We require the biaxial strain in the (001) plane that brings the mean nearest-neighbour distance of CuAu (P4/mmm) to 2.700 Å (tolerance 0.001 Å). Runs were made with GPAW at the PBEsol level. Only the settings -1, -0.5, 0, +0.5 and +1 % are available for calculation.

At 0 % the result is 2.704 Å. That is too high. To establish the direction, a second run at -0.5 % was made, giving 2.706 Å. Drawing a straight line through the two most recent results puts the target near +1.00 %. At +1 %, the closest available setting, the result is 2.697 Å. A straight line through the last two runs reaches the target at about +0.50 %. The nearest available setting is +0.5 %, which gives 2.702 Å. No setting meets the tolerance. The target of 2.700 Å lies between the results for +0.5 % and +1 %, which are neighbouring settings, but neither is close enough. The nearer is +0.5 %, at 2.702 Å. A straight line between the two results reaches the target at about +0.70 %.